For Si3GeSnC3 (Cm), the share of Si replaced by Pb is to be found at which the density equals 5.823 g/cm³ within 0.400 g/cm³. Runs are made with PET-OMAD-S in UPET. The available settings are restricted to 0, 33.3, 66.7 and 100 %.

The search is begun at 100 %, where 8.615 g/cm³ is found. The first run was made at an extreme of the available settings, and the value obtained was too high. Only the settings on one side therefore remain, and 66.7 % is taken next. It gives 7.761 g/cm³. The change was in the right direction but too small. A run further on, at 0 %, gives 4.697 g/cm³. A straight line through the last two runs reaches the target at about 25 %. The nearest available setting, 33.3 %, gives 6.459 g/cm³. No available setting gives a result within the tolerance. The target of 5.823 g/cm³ lies between the results for 0 % and 33.3 %, which are neighbouring settings, but neither result is close enough. The closest is obtained at 33.3 %, with 6.459 g/cm³. A straight line between the two results reaches the target at about 21 %.